The aim here is to find the share of Al replaced by Zn at which Al2Cu (CdI2 type) has a lattice parameter a of 2.8581 Å to within 0.0020 Å. We address this with PET-OMat-S in UPET. Runs are available at 0, 5.56, 12.5 and 25 % and at no other settings.

Beginning at 12.5 %, we find 2.8415 Å. The result is below the target, but from one run the direction to take is unclear. A run at 0 % gives 2.8588 Å. This is within the tolerance of the target value, so the search ends here after two runs. For exactly 2.8581 Å, interpolating between the runs gives a setting of about 0.51 %.